We want the share of Ge replaced by Ti at which GeO2 (P3_221) has a lattice parameter a of 5.099 Å. A tolerance of 0.030 Å is allowed. The runs use PBE in VASP. Only 0, 33.3, 66.7 and 100 % can be used as settings.

The first run is at 33.3 %. It gives 5.467 Å.
This is too high. One run does not show which way to go. So a second run is made at 66.7 %. It gives 5.596 Å.
That moved away from the target. We turn around and try 0 %. The result is 5.088 Å.
Close enough. The search stops after three runs.
Between the runs, an interpolation puts exactly 5.099 Å at about 1.0 %.

The table sums up the runs. The rows follow the order of calculation.

```json
[
  {"share replaced (%)": 33.3, "a (Å)": 5.467},
  {"share replaced (%)": 66.7, "a (Å)": 5.596},
  {"share replaced (%)": 0, "a (Å)": 5.088}
]
```